For TiN (rock salt), the aim is to find the share of Ti replaced by Sc at which the density becomes 5.29 g/cm³, within 0.06 g/cm³. This was done with PET-OMAD-S, using UPET 0.3.1. Keep in mind that we can run it at 0, 25, 50, 75 and 100 %, and at no other setting.

At 50 %, the first calculation gave 4.96 g/cm³. This is below the target, but a single run doesn't show which way to move. A second run at 25 % gave 5.26 g/cm³. This result is close enough to 5.29 g/cm³, so no further runs are needed. The search took two runs in total.